### Search over biaxial strain in the (100) plane for a target density of MnFeNi5Pt (P4/mmm)

Using VASP with PBEsol, we change the biaxial strain in the (100) plane for MnFeNi5Pt (P4/mmm) until its density lies within 0.02 g/cm³ of 11.10 g/cm³. No setting other than -3, -2, -1 and 0 % can be run.

The run at 0 % comes first and returns 10.89 g/cm³. The value so far is too low. Since stretching a crystal usually lowers its density, the next setting is -2 %, which gives 11.09 g/cm³. That meets the target 11.10 g/cm³ within the tolerance. Search complete after two runs.